Locating a wanted minimum direct gap among crystals of space group I-4m2

To find a minimum direct gap of 2.715 eV, within 0.090 eV, among 9 crystals of space group I-4m2, we evaluate the candidates one at a time with PBE in GPAW. Each candidate's mean atomic mass is known in advance, as the following table shows.

| candidate | mean atomic mass (u) |
|---|---|
| RbMg2AsS | 48.2 |
| AlIn2AsP2 | 65.6 |
| Al2InAsP2 | 50.9 |
| AlIn2As2P | 72.9 |
| KAlF4 | 23.7 |
| TiSnO4 | 38.4 |
| MgCd2Se3 | 81.0 |
| ScSnSe2I | 89.7 |
| Zn2HgTe2Se | 110.9 |

Among crystals of space group I-4m2, a higher mean atomic mass mostly goes with a smaller minimum direct gap, as earlier results show. The search uses this to pick candidates.

For the first candidate, KAlF4, the calculation gives 6.428 eV.

Too high, so we pick a crystal with a higher mean atomic mass. The choice is AlIn2As2P, at 72.9 u, which gives 0.473 eV.

From the last two results, a linear estimate places the target at a mean atomic mass of about 54.4 u. We choose Al2InAsP2, whose mean atomic mass of 50.9 u is nearest, and obtain 1.603 eV.

The linear estimate from the two latest results points to a mean atomic mass near 29.3 u. The closest remaining candidate is TiSnO4, at 38.4 u, which yields 2.671 eV.

This crystal fits the target of 2.715 eV, and the search concludes after four runs in total.